## Finding the biaxial strain in the (100) plane that gives GaInAsP (Pm) the right band gap

This search looks for the biaxial strain in the (100) plane that brings the band gap of GaInAsP (Pm) to 0.925 eV, to within 0.009 eV, using r2SCAN+D3(BJ) in GPAW. The crystal structures used here had previously been brought to equilibrium with PBEsol. Runs are available at -1.2, 0, +1.2 and +2.4 % and at no other settings.

The first run, at 0 %, gives 0.902 eV. This result is below the target, and one run alone cannot show which way the setting should move, so the next run is made at -1.2 %, giving 0.927 eV. This is within the tolerance of the target value, so no further runs are needed.